Among 11 crystals of two elements, one with an effective electron mass of 0.300 mₑ is sought. The tolerance is 0.010 mₑ. Candidates are calculated one after the other with SCAN in GPAW. Earlier calculations give the band gap of each candidate. The table lists them.

```
candidate	structure	band gap (eV)
SiC	wurtzite	2.66
BN	wurtzite	5.73
Na3P	P6_3/mmc	0.98
CsI	CsCl type	4.48
ZnS	wurtzite	2.78
MgSe	rock salt	2.47
Rb3Sb	Fm-3m	1.00
SnC	zinc blende	0.93
CsBr	CsCl type	5.18
CsF	rock salt	6.04
BP	wurtzite	1.25
```

Earlier results for crystals of two elements show a trend. Those with a larger band gap mostly have a larger effective electron mass. This guides the choice. The rule applies only to crystals of two elements.

The first candidate is ZnS. Its effective electron mass comes out at 0.196 mₑ. This lies below the target. The search moves to a larger band gap. The candidate is CsI (4.48 eV), and it gives 0.296 mₑ. The match is found. The search ends here, after two runs.